Using VASP with PBEsol, a series of runs is made to locate the strain along [010] under uniaxial stress at which the uniaxial stress of Pt2SiGe (Pmn2_1) matches 1.291 GPa to within 0.200 GPa. It should be borne in mind that the workflow permits runs at -1.5, -0.75, +0.75 and +1.5 % alone.

Starting at +1.5 % yields 1.744 GPa.

It is known that more stretching needs more tensile stress. With the present value too high, the search therefore moves to +0.75 %, which returns 0.939 GPa. No setting meets the tolerance. The target of 1.291 GPa lies between the results for the neighbouring settings +0.75 % and +1.5 %, but neither is close enough. The nearer is +0.75 %, at 0.939 GPa. A straight line between the two results reaches the target at about +1.08 %.